# The thickness of a film with (100) faces that gives Cs2Se3 (Cmc2_1) a chosen minimum direct gap

At which thickness of a film with (100) faces does the minimum direct gap of Cs2Se3 (Cmc2_1) come to 0.879 eV, within 0.010 eV? Calculations with PBE in VASP answer this. Only the settings 4.1, 8.1, 12.2 and 16.2 Å are available for this search.

At 8.1 Å, the first calculation gives 1.115 eV. The result lies above the target. A second run at 16.2 Å shows the direction and gives 0.875 eV. This result is close enough to 0.879 eV, and the search ends after two runs.